Finding the pressure that gives InBN2 (P-4m2) a chosen mean nearest-neighbour distance

r2SCAN calculations in GPAW are used to find the pressure at which the mean nearest-neighbour distance of InBN2 (P-4m2) equals 1.7776 Å to within 0.0006 Å. Runs are available at 0, 1.5, 3 and 4.5 GPa and at no other settings.

At 3 GPa, the starting point, the calculation yields 1.7732 Å. The value obtained so far is too low. Since pressure usually brings the atoms closer together, the next run uses 0 GPa, which gives 1.7814 Å.

From the last two results, a linear estimate places the target at roughly 1.4 GPa. The run at 1.5 GPa, the nearest available setting, yields 1.7772 Å. The result is close enough to the target of 1.7776 Å, and no further runs are needed.

Each of the runs above appears in the table below, in the order it was made.

\begin{tabular}{lr}
\hline
pressure (GPa) & mean nearest-neighbour distance (Å) \\
\hline
3 & 1.7732 \\
0 & 1.7814 \\
1.5 & 1.7772 \\
\hline
\end{tabular}